At what strain along [1-100] under uniaxial stress does the volume per atom of Ti2CN (R-3m) reach 9.610 Å³, within 0.010 Å³? We answer this with calculations using GFN1-xTB in tblite. Only the following settings are available for runs: -2.4, -1.2, 0, +1.2 and +2.4 %.

The first run, at −1.2 %, gives 9.469 Å³. Here stretching a crystal usually gives it more volume. With the value so far too low, that places the next run at +1.2 %, and the result there is 9.566 Å³. Drawing a straight line through the last two results, we expect the target near +2.3 %. We run at +2.4 %, the closest setting available, and obtain 9.616 Å³. Since this is within the tolerance, the search is finished after three runs.